Adjusting biaxial strain in the (0001) plane to reach a target mean nearest-neighbour distance for GeSn (P3m1)

Question: at which biaxial strain in the (0001) plane does the mean nearest-neighbour distance of GeSn (P3m1) reach 2.6016 Å, within 0.0010 Å? Answered with GFN1-xTB calculations in tblite 0.8.0. Only the settings -2.4, -1.2, 0, +1.2 and +2.4 % are open for runs.

Starting at 0 %, the result is 2.5945 Å. The last result is too low, and stretching a crystal usually moves its atoms apart. The next run therefore uses +1.2 % and gives 2.6021 Å. This is within the tolerance, so the search ends.